Among 14 crystals of space group Imma, we look for one whose formation energy comes to -0.58 eV/atom within 0.10 eV/atom, calculating the formation energy with MACE-MPA-0 in MACE for one candidate after another.

Previous calculations have already established the mean nearest-neighbour distance of the candidates, and these values are listed here.

| candidate | mean nearest-neighbour distance (Å) |
|---|---|
| MgAlInO4 | 1.995 |
| LiBiTeO6 | 2.040 |
| MgZnSnO4 | 2.029 |
| WMo | 2.739 |
| TiNbN2 | 2.141 |
| AlCuIr | 2.511 |
| TaAl4W | 2.684 |
| In2PTe | 2.772 |
| VSnS4 | 2.425 |
| LuGaGe | 2.839 |
| TiAlCu | 2.614 |
| HfFeNi | 2.582 |
| YAlO3 | 1.976 |
| LuAlO3 | 1.955 |

Previous calculations on crystals of space group Imma indicate that the formation energy is mostly higher where the mean nearest-neighbour distance is larger. This relation, limited to crystals of space group Imma, is used to choose the next candidate. We begin with LiBiTeO6, for which the calculation gives -1.13 eV/atom. Since the result falls short of the target, we turn to a larger mean nearest-neighbour distance and take TiNbN2, with 2.141 Å, which gives -1.37 eV/atom. With TiNbN2 the result moves away from the target rather than towards it. The mean nearest-neighbour distance is thus not all that matters, though it still guides the further search. Being too low, this points towards a larger mean nearest-neighbour distance. The candidate VSnS4, with a mean nearest-neighbour distance of 2.425 Å, gives -0.56 eV/atom. With this value inside the tolerance, the crystal in question has been found.